The minimum direct gap of SiO2 (rutile) as a function of strain along [110] under uniaxial stress

Using revPBE in FLEUR, we search for the strain along [110] under uniaxial stress that gives SiO2 (rutile) a minimum direct gap of 4.90 eV, within a tolerance of 0.01 eV. Before these calculations, the crystal structures were relaxed with a different method, PBE. Keep in mind that the runs are limited to -1.2, 0, +1.2 and +2.4 %.

Starting at 0 %, we obtain 5.10 eV. This lies above the target. To see which way the value moves, we run at -1.2 % as well and get 5.20 eV. Drawing a straight line through the last two results, we expect the target at about +2.4 %. At +2.4 %, the nearest setting we can use, the result is 4.90 eV. That is within the tolerance, so the search ends here after three runs.